The target was a minimum direct gap of 9.547 eV, within 0.050 eV, for LiAlO2 (R-3m), to be reached by choosing the pressure. The calculations were done with G0W0@PBE in VASP. Relaxed structures were taken from prior PBE calculations. No runs were possible at settings other than 0, 3, 6 and 12 GPa.

At 0 GPa, the first result was 9.017 eV. The value from the first run, made at the edge of the available settings, was too low. This left settings on one side only. 6 GPa came next and gave 9.524 eV. This met the target within the tolerance. In all, two runs were made.